The aim is a volume per atom of 13.783 Å³ (tolerance 0.020 Å³) for ZrHf3O8 (C222), to be reached by adjusting the biaxial strain in the (010) plane. All runs are carried out with VASP 6.6.1 at the PBEsol level. Calculations are available only at the settings -1, 0, +1 and +2 %.

The first run, at 0 %, gives 13.874 Å³. The current value being too high, the next setting is taken on the side indicated by the fact that stretching a crystal usually gives it more volume. At -1 %, 13.779 Å³ is found. The target of 13.783 Å³ is thus reached within the tolerance, and the search ends here. Interpolating between the runs, a value of exactly 13.783 Å³ is expected at about -0.96 %.